### The density of crystals that contain tungsten and a search for a chosen value

Here we search 16 crystals that contain tungsten for one whose density comes to 13.3 g/cm³ within 0.2 g/cm³. Calculations with EAM in LAMMPS are run for one candidate at a time.

Here are the candidates with their mean atomic mass, which is known in advance.

\begin{tabular}{lrr}
\hline
candidate & structure & mean atomic mass (u) \\
\hline
WMo2 & C2/m & 125.2 \\
Au3W5 & Im-3m & 188.8 \\
WMo & Cmm2 & 139.9 \\
W5Mo2 & C2/m & 158.7 \\
WMo3 & P-1 & 117.9 \\
CuPt2W & P4/mmm & 159.4 \\
TaW3Mo3 & Cm & 145.8 \\
WMo2 & P-3m1 & 125.2 \\
PtW2 & fluorite & 187.6 \\
Co3Ni3PtW & P-4m2 & 91.5 \\
TiTa2W3 & P2/m & 160.2 \\
Ta3W5 & Pmmm & 182.8 \\
TaW & P4/nmm & 182.4 \\
Co3W & Cu3Au type & 90.2 \\
W5Mo3 & P4/mmm & 150.9 \\
Ta5W3 & Cmm2 & 182.0 \\
\hline
\end{tabular}

A useful guide here comes from earlier results for crystals that contain tungsten. In these, a higher mean atomic mass is mostly found together with a higher density, and we chose candidates accordingly. Our first choice is Au3W5, with a calculated density of 18.5 g/cm³. That is too high. The next candidate should have a lower mean atomic mass, so we choose WMo3, with 117.9 u, and obtain 12.4 g/cm³. We need to bring the value up, so the next crystal should have a higher mean atomic mass. We pick WMo2 (C2/m) (125.2 u) and get 13.2 g/cm³. This crystal is therefore the one we set out to find, with 13.3 g/cm³ as the target, and no further candidates needed checking.